**Among crystals that contain nickel, a crystal with the wanted volume per atom**

The question for this entry: which of 12 crystals that contain nickel has a volume per atom of 13.0 Å³, within 0.3 Å³? We calculate the volume per atom with PBE in VASP 6.6.1, one candidate at a time.

For every candidate we already know the mean atomic mass. It is listed below.

```
candidate    structure  mean atomic mass (u)
CaFe2Ni3As3       Cmcm                  61.4
ZrV4Ni5Sn5         R3m                  78.8
Ho3Cr6NiC2        Ama2                  74.1
Dy2Al7Ni        I4_1md                  57.3
Sr4NiPd4P5        Cmcm                  70.7
NiPt3Si4        Pmc2_1                  94.5
ErAl3Ni2        P6/mmm                  60.9
NiSi2           I4/mmm                  38.3
Ti4Co5Ni        P4/mmm                  54.5
BaNi2Ge2        I4/mmm                  80.0
PrMn3NiC        P6/mmm                  62.7
CoNi2SO6            R3                  30.4
```

Earlier results for crystals that contain nickel show that those with a higher mean atomic mass mostly have a larger volume per atom. We use this to guide the choice among the candidates.

1. Our first calculation is for Ho3Cr6NiC2: 14.5 Å³.
2. Too high. The next candidate is CaFe2Ni3As3, with a lower mean atomic mass of 61.4 u, and it gives 14.9 Å³.
3. The value for CaFe2Ni3As3 moved the wrong way, which shows that the mean atomic mass is not the whole story. We keep going. To bring the value down we choose a lower mean atomic mass: Ti4Co5Ni has 54.5 u and gives 12.7 Å³.

The result lies within the tolerance, so this crystal is the one we wanted.